# Finding the biaxial strain in the (0001) plane that gives SiGe2Sn (R3m) a chosen volume per atom

At which biaxial strain in the (0001) plane does the volume per atom of SiGe2Sn (R3m) come to 24.926 Å³, within 0.060 Å³? Calculations with PBE in CP2K 2026.2 answer this. Runs are available only at the following settings: -3, -2, -1 and 0 %.

The first run, at 0 %, gives 26.122 Å³. Going to −2 % is the natural next step, because the value is too high and stretching a crystal usually gives it more volume. The run at −2 % gives 25.309 Å³. The last two runs, joined by a straight line, give an estimate of about −2.9 %. The next run therefore goes to −3 %, the nearest available setting, giving 24.924 Å³. This is close enough to 24.926 Å³, so no further runs are needed.